We now seek, among 8 films with (100) faces, a crystal with an ionisation energy of 7.7 eV, allowing 0.1 eV. The ionisation energy is obtained with r2SCAN+D3(BJ)-ATM in the unnamed plane-wave code for one candidate after another.

The table below lists the band gap of each candidate, as known from earlier calculations.

| candidate | crystal structure | film | band gap (eV) |
|---|---|---|---|
| ZnHg2TeS2(100) | Imm2 | 8.6 Å | 1.5 |
| Sr2ZrTiO6(100) | I4/m | 11.1 Å | 3.4 |
| Ag3AsS4(100) | Pmn2_1 | 15.5 Å | 1.3 |
| GaInSb2(100) | Pmn2_1 | 8.9 Å | 0.9 |
| SrCl2(100) | Pnnm | 6.6 Å | 5.8 |
| Mg4Zn3O7(100) | C2/m | 9.5 Å | 2.2 |
| BaZrO3(100) | I4/mcm | 11.9 Å | 4.0 |
| Li2MgZrO4(100) | I-4m2 | 8.4 Å | 4.3 |

Among films with (100) faces, a larger band gap has mostly gone together with a higher ionisation energy in earlier results, and the search makes use of this.

1. We begin with ZnHg2TeS2(100) and obtain 5.7 eV.
2. This is too low, so the next candidate should have a larger band gap: SrCl2(100), with a band gap of 5.8 eV. It gives 7.7 eV.

The result meets the target of 7.7 eV within the tolerance, and this crystal is the one sought.